Finding the strain along [0001] under uniaxial stress that gives Cu6Hg3As4S12 (R3) a chosen mean nearest-neighbour distance

For Cu6Hg3As4S12 (R3), we searched for the strain along [0001] under uniaxial stress at which the mean nearest-neighbour distance equals 2.296 Å to within 0.001 Å, using PBEsol as implemented in the unnamed plane-wave code. The setting can take only the values -3, -2, -1 and 0 %, and no other values were available for the calculations.

The first run, at 0 %, gives 2.299 Å. Our value is too high. We know that stretching a crystal usually moves its atoms apart, so the next setting to try is −2 %, and it yields 2.292 Å. A straight line through the last two runs reaches the target at about −0.9 %. The nearest available setting is −1 %, which gives 2.296 Å. That result lies within the tolerance, so the search stops after three runs.